### Reaching a target band gap in MgP4 (P2_1/c) by adjusting the share of P replaced by As

Using evGW0@r2SCAN in VASP, we look for the share of P replaced by As that brings the band gap of MgP4 (P2_1/c) to 0.75 eV, with a tolerance of 0.02 eV. For the geometry, we relied on structures that had already been relaxed with HSE06. The available settings are limited to 0, 12.5, 50, 75 and 100 %.

The first calculation is done at 12.5 %. It comes out at 1.22 eV. Too high so far. To see which way the value moves, we make a second run at 0 %, which gives 1.37 eV.

From a straight line through the previous two runs, the estimate is about 52 %. The next run is at 50 %, as near to it as we can get, giving 0.85 eV. The change helped but fell short, so we continue in the same direction to 100 %, which yields 0.75 eV. The result falls within the tolerance, so the search is finished after four runs.